The search covers 9 crystals that contain palladium for a mean nearest-neighbour distance of 2.72 Å ± 0.02 Å. Each candidate is calculated separately with WC in SIESTA 5.4.2.

Mean atomic mass is already known for each candidate:

| candidate | mean atomic mass (u) |
|---|---|
| LiIn2Pd (Heusler) | 85.75 |
| PdTe2 (CdI2 type) | 120.54 |
| Co3PdSi4 (R3) | 49.44 |
| AuPdSnSb (P3m1) | 135.97 |
| CoPd3B4 (Pm) | 52.68 |
| NiPd (R-3m) | 82.56 |
| Cu2AgAuPd2Sn2 (Pm) | 110.27 |
| Ni3Pd (Cu3Au type) | 70.62 |
| NiPdSi2 (P2_1/m) | 55.32 |

The choice is guided by earlier results for crystals that contain palladium: where the mean atomic mass is higher, the mean nearest-neighbour distance is mostly larger as well.

Candidate one, CoPd3B4, yields 2.01 Å. The result is below target. Next is AuPdSnSb, with a higher mean atomic mass of 135.97 u, giving 2.77 Å. Estimating linearly, the target corresponds to a mean atomic mass of about 130.49 u. PdTe2, at 120.54 u, is run next and gives 2.73 Å. With this result inside the tolerance, this crystal is the answer. The search ends.